The aim is to find which of 10 point defects in crystals that contain titanium has a substitution energy of 6.4 eV, within 0.3 eV. The substitution energy is calculated for one candidate at a time, with PBE in Quantum ESPRESSO.

Earlier calculations give the change in volume per atom of every candidate. These values are collected in the table below.

```
candidate  crystal structure                                                              defect  change in volume (%)
Zr2HfTiO8              I-42m                                           V-doped, cell of 48 atoms                -0.027
ZrTiPb2O6               P4mm                                          Bi-doped, cell of 40 atoms                -0.311
Zr3Ti2Si3           P6_3/mcm                                          Nb-doped, cell of 32 atoms                -0.917
BaTiO3                   R3m  Rb-doped, −1% biaxial strain in the (0001) plane, cell of 35 atoms                -0.070
Hf2TiC3                P-3m1                                           B-doped, cell of 24 atoms                 0.851
Ti2GaAs3               P-6m2                                          Cd-doped, cell of 24 atoms                -1.523
Sc3TiN4                Pm-3m                                          Pb-doped, cell of 32 atoms                 4.768
Ti4C3N                  R-3m                                           O-doped, cell of 32 atoms                 0.323
SrCaTi2O6              I-42m                                          Pb-doped, cell of 40 atoms                 0.347
SrTiO3      cubic perovskite                                          In-doped, cell of 40 atoms                 2.852
```

Earlier results for point defects in crystals that contain titanium point to a relation between change in volume per atom and substitution energy. A larger change in volume per atom mostly comes with a higher substitution energy. The search is guided by this relation.

The first calculation is for O-doped Ti4C3N. It yields a substitution energy of -1.9 eV. Since the result is too low, Pb-doped Sc3TiN4 is chosen next for its larger change in volume per atom of 4.768 %. It yields 6.3 eV. With this result, the target of 6.4 eV is met within the tolerance. The crystal sought has thus been found.